To find the biaxial strain in the (0001) plane that brings the density of Mo2TeSe3 (P3m1) to 7.24 g/cm³ within 0.02 g/cm³, runs with PET-MAD-S 1.6+D3(BJ) in UPET are made at several settings. Runs could be performed at -1.6, -0.8, 0, +0.8 and +1.6 % and at no other settings.

Starting at 0 %, the value obtained is 7.06 g/cm³.

Here the value was too low, and stretching a crystal usually lowers its density. The next setting chosen on that basis was -1.6 %, giving 7.23 g/cm³.

The result falls within the tolerance, which concluded the search.